### Search over shear strain between [0001] and [1-100] for the mean nearest-neighbour distance of ZnTe (P6_422)

Calculations with r2SCANh in VASP 6.6.1 were used to find the shear strain between [0001] and [1-100] at which the mean nearest-neighbour distance of ZnTe (P6_422) came to 2.6594 Å, to within 0.0020 Å. Runs were available for 0, +2.25, +4.5 and +6.75 %, and only for these.

The first run, at +6.75 %, gave 2.6427 Å. Next came +4.5 %, which gave 2.6585 Å. It was chosen because the first run, made at an extreme setting, had given a value that was too low, leaving settings on one side only. The result lay within the tolerance of the target, so no further runs were made.